Among 11 crystals that contain gold, one with a mean nearest-neighbour distance of 2.105 Å (tolerance 0.030 Å) is sought. Candidates are calculated one after the other with MACE-MPA-0 in MACE 0.3.16. For all candidates, the mean atomic mass is known in advance. The values are as follows.

```
candidate  structure  mean atomic mass (u)
In2AuSb2        Aea2                 134.0
AlInAu6       P4/mmm                 165.5
AgAuPb2      Heusler                 179.8
InAuO         P4_222                 109.3
AgAuSn8         C222                 125.5
AuPt          P4/mmm                 196.0
Hf4CuAu         C2/m                 162.4
LaYAu2O4       P-6m2                  85.7
Al7GaAu4         R3m                  87.2
CuAu            Amm2                 130.3
CuAu5Sn6        C2/m                 146.7
```

In earlier results for crystals that contain gold, crystals with a higher mean atomic mass were mostly found to have a larger mean nearest-neighbour distance. This is taken into account when selecting the next candidate.

1. We start with Hf4CuAu, which gives 2.901 Å.
2. That is above the target, so we choose LaYAu2O4, whose mean atomic mass of 85.7 u is lower. It gives 2.115 Å.

It matches the target of 2.105 Å within the tolerance, and the search stops after two runs.